### Which biaxial strain in the (0001) plane gives InSb (wurtzite) the minimum direct gap we want?

Using HSEsol in VASP, we search for the biaxial strain in the (0001) plane at which the minimum direct gap of InSb (wurtzite) equals 0.331 eV within 0.008 eV. The crystal structures had been relaxed with r2SCAN before these calculations. The available runs cover -2, -1, 0 and +1 %, and no other settings.

The calculation at +1 % comes out at 0.172 eV. With 0 %, the next run gives 0.247 eV. This is the only direction left, because the first run used the last setting at one end of the range and its value was too low.

The linear estimate from the last two runs is about −1.1 %. Of the available settings, −1 % is nearest. It gives 0.300 eV. A straight line through the last two runs reaches the target at about −1.6 %. The nearest available setting is −2 %, which gives 0.328 eV. That is close enough to the target of 0.331 eV, and we stop after four runs.